Target: a density of 5.33 g/cm³ for Sn4Se5S3 (Cm), within 0.01 g/cm³. I vary the strain along [001] under uniaxial stress and calculate with PBE+D3(BJ), using VASP. The available settings are 0, +1.5, +3 and +4.5 %, and nothing in between.

I begin with 0 % and get 5.46 g/cm³.

So far the result is too high. I know that stretching a crystal usually lowers its density. That points to +3 %, and there I got 5.33 g/cm³.

That meets the target: +3 %, with 5.33 g/cm³.